I looked for the biaxial strain in the (001) plane at which CsO2 (I4/mmm) has a density of 4.260 g/cm³, allowing 0.020 g/cm³ either way, using PBEsol in the unnamed code. The calculations can only be carried out at -2, -1, 0, +1 and +2 %, so the answer is limited to these settings.

The calculation at 0 %, the first of the series, gave 4.107 g/cm³. It is known that stretching a crystal usually lowers its density. As the value was too low, the next run used −2 %, and the result was 4.261 g/cm³. As this is within the tolerance, no further runs were needed. The search took two runs in total. Between the runs, exactly 4.260 g/cm³ would lie at about −1.99 %, by interpolation.